Among 11 crystals that contain silicon, the aim was to find one with a band gap of 2.44 eV, within 0.20 eV. Each candidate was calculated separately with revPBE in Quantum ESPRESSO. The atomic positions and cell shapes came from an earlier relaxation with r2SCAN.

For all candidates, the mean atomic mass was already available, as shown in the table.

| candidate | structure | mean atomic mass (u) |
|---|---|---|
| HfTiTa2Si8 | Cm | 67.7 |
| HfSi2GeO8 | P1 | 36.3 |
| TaSiC2 | Pm | 58.3 |
| TiTaSi4 | C2/m | 56.9 |
| TiSiO4 | F-43m | 23.3 |
| ZrSiO4 | F-43m | 30.6 |
| TaSiC2 | P-4m2 | 58.3 |
| HfSi2GeO8 | C222 | 36.3 |
| SnSiO4 | F-43m | 35.1 |
| HfSi2GeO8 | P2 | 36.3 |
| Hf3Si3N8 | P31c | 52.3 |

The choice was guided by earlier results for crystals that contain silicon, in which a higher mean atomic mass was mostly found together with a smaller band gap. First, TiSiO4 was calculated, giving a band gap of 4.12 eV. This was too high, so a crystal with a higher mean atomic mass was chosen next: SnSiO4, whose mean atomic mass was 35.1 u. It gave 3.14 eV. Because the result was too high, the search turned to a higher mean atomic mass. HfSi2GeO8 (P1), with a mean atomic mass of 36.3 u, gave 4.13 eV. Contrary to the rule of thumb, the result for HfSi2GeO8 (P1) was further from the target. So the mean atomic mass was not all that counted, and I carried on with the search. Since the result was above the target, I moved to a higher mean atomic mass and took Hf3Si3N8 (52.3 u). This gave 2.48 eV. At 2.48 eV, Hf3Si3N8 was close enough to 2.44 eV, and the search was complete after four runs.